Matching a wanted maximum zone-centre phonon frequency without LO shift among crystals of space group R-3c

Among 13 crystals of space group R-3c, I looked for a maximum zone-centre phonon frequency without LO shift of 755.94 cm⁻¹ to within 40.00 cm⁻¹, calculating one candidate at a time with PET-MAD-S 1.6 in UPET 0.3.1.

Before choosing, it helps to look at the volume per atom of the candidates, which earlier calculations have already supplied. The table below gathers them.

| candidate | volume per atom (Å³) |
|---|---|
| Sr3Te2O9 | 13.72 |
| MgSiO3 | 10.48 |
| In2S3 | 22.25 |
| Y2O3 | 14.58 |
| Au2I3 | 31.39 |
| InWAs3 | 21.86 |
| Al2S3 | 17.28 |
| MgCO3 | 9.28 |
| ScBSe3 | 22.49 |
| ScBS3 | 19.29 |
| ZnCO3 | 9.34 |
| WSbAs3 | 21.50 |
| InF3 | 14.47 |

To pick the next candidate, I leaned on a pattern seen in earlier results for crystals of space group R-3c: where the volume per atom is larger, the maximum zone-centre phonon frequency without LO shift is mostly lower. First up is WSbAs3, with a maximum zone-centre phonon frequency without LO shift of 274.23 cm⁻¹. The value is too low, so the next candidate has a smaller volume per atom: InF3, at 14.47 Å³, giving 589.05 cm⁻¹. Fitting a straight line to the last two results suggests a volume per atom of about 10.74 Å³. The nearest remaining candidate, MgSiO3 with 10.48 Å³, gives 1078.48 cm⁻¹. A straight line through the last two results puts the target at a volume per atom of about 13.11 Å³. Of the remaining candidates, Sr3Te2O9 comes nearest (13.72 Å³), and it gives 759.58 cm⁻¹. With this, the search is over: this crystal is the one I was after.